Determination of the share of As replaced by P that gives InBAs2 (P-4m2) a prescribed volume per atom

For InBAs2 (P-4m2), the share of As replaced by P is sought at which the volume per atom equals 18.98 Å³, within 0.10 Å³. Calculations with PBE, carried out in VASP, provide the answer. Calculations can be performed only at the following settings: 0, 25, 50, 75 and 100 %.

The search begins at 25 %, where the value obtained is 20.12 Å³.

Being too high, this value calls for a second run, since the direction of change cannot be inferred from one result. At 0 % the value is 20.87 Å³.

The preceding step led away from the target. At 75 %, on the other side, the value obtained is 18.72 Å³.

The target lies between the results at 25 % and 75 %, so the next run is at 50 %, between the two. It gives 19.40 Å³.

No available setting meets the tolerance. The results for 50 % and 75 %, which are neighbours, enclose the target of 18.98 Å³, and linear interpolation between them places it at about 65 %. The nearest result is that of 75 %, namely 18.72 Å³.